### A search over pressure for a chosen mean nearest-neighbour distance of FeB4 (Pnnm)

For FeB4 (Pnnm), the question was at which pressure its mean nearest-neighbour distance would equal 1.7514 Å, to within 0.0006 Å. Runs with r2SCAN in VASP were made to answer it. Only the settings 0, 2.5, 5, 7.5 and 10 GPa were available for the runs.

Starting at 7.5 GPa, the first result was 1.7450 Å. At this stage the result was too low. It is known that pressure usually brings the atoms closer together, so the search moved to 5 GPa. There the value was 1.7483 Å. Drawing a straight line through the last two results placed the target near 2.7 GPa. The closest setting available was 2.5 GPa, and it gave 1.7514 Å. The run at 2.5 GPa gave 1.7514 Å, which met the target of 1.7514 Å after three runs in all.